The aim is the pressure at which the lattice parameter a of MgTiO3 (R-3) comes to 4.9713 Å, within 0.0040 Å. The runs use PET-OMAD-S+D3(BJ) in UPET. Calculations are available only at 0, 3, 6 and 9 GPa.

The first run, at 6 GPa, gives 4.9795 Å.

The value so far is too high. Since pressure usually shortens the lattice parameters, the next run uses 9 GPa, which gives 4.9609 Å. The search ends without a match. The neighbouring settings 6 GPa and 9 GPa give results on either side of 4.9713 Å, both outside the tolerance. 6 GPa comes closest, with 4.9795 Å. Linear interpolation puts the target at about 7.3 GPa.